Which of 11 films with (101) faces has a work function of 4.66 eV, within 0.07 eV? To find out, I calculated the work function with PBE in VASP for one candidate after another. The table below lists the mean nearest-neighbour distance of each candidate, taken from earlier calculations.

\begin{tabular}{lrrr}
\hline
candidate & crystal structure & film & mean nearest-neighbour distance (Å) \\
\hline
SrCa(101) & P4/mmm & 13.4 Å & 3.97 \\
Cu4SeO3(101) & – & 10 Å, Se at the surface & 1.98 \\
WSi2(101) & I4/mmm & 6.0 Å & 2.55 \\
TiMo5(101) & P4/mmm & 9.0 Å & 2.62 \\
Zr4CuHg(101) & P4/mmm & 12.4 Å & 2.96 \\
Ni2Pd(101) & I4/mmm & 12.9 Å & 2.47 \\
CoSn2(101) & I4/mcm & 4.2 Å & 2.63 \\
CrSb2(101) & I4/mcm & 4.3 Å & 2.93 \\
PdPt(101) & P4/mmm & 4.6 Å & 2.71 \\
EuCo2Si2(101) & I4/mmm & 3.6 Å & 2.35 \\
Ta2Co(101) & I4/mcm & 5.8 Å & 2.52 \\
\hline
\end{tabular}

For films with (101) faces, the earlier data suggest a pattern: the mean nearest-neighbour distance and the work function mostly move in opposite directions. So when I needed a smaller work function, I looked at candidates with a larger mean nearest-neighbour distance.

I calculated Ta2Co(101) first. The result was 4.21 eV. To bring the value up, I turned to a crystal with a smaller mean nearest-neighbour distance. That was EuCo2Si2(101), at 2.35 Å, which gave 4.70 eV. The value is close enough to 4.66 eV, so this crystal is the one I wanted, found after two runs.